Adjustment of the density of Nb5CN4 (P-6m2) by variation of the pressure

The density of Nb5CN4 (P-6m2) is to be brought to 8.11 g/cm³, within 0.01 g/cm³, by choice of the pressure. Runs at several settings are calculated with MACE-MPA-0 in MACE. No settings other than 0, 3, 6 and 12 GPa are accessible for the runs.

First, 0 GPa is tried. This gives 7.99 g/cm³. Because pressure raises the density, a value that is too low indicates on which side the next setting should lie. The setting 6 GPa was taken and yielded 8.11 g/cm³. The result lies close enough to the target, and no further runs are needed. In total, two runs were made.